## Finding the biaxial strain in the (001) plane that gives ScNbO4 (P2/c) a target volume per atom

Target: a volume per atom of 11.75 Å³ for ScNbO4 (P2/c), to within 0.03 Å³, by varying the biaxial strain in the (001) plane. Calculations were done with PBEsol in CP2K 2026.2. We can carry out calculations at -2, -1, 0, +1 and +2 %, and at no other settings.

A first calculation at −2 % yields 11.30 Å³. So far the result is too low, and stretching a crystal usually gives it more volume. That points to 0 %, which gives 11.57 Å³. The last two points, joined by a straight line, meet the target at about +1.3 %. We used +1 %, the nearest setting, which gives 11.70 Å³. The result moved towards the target without reaching it. Going further, to +2 %, gives 11.83 Å³. Neither +1 % nor +2 % gets within the tolerance of the target, although 11.75 Å³ lies between their results and the two settings are neighbours. The nearer is +1 %, giving 11.70 Å³. Interpolating linearly gives about +1.4 %.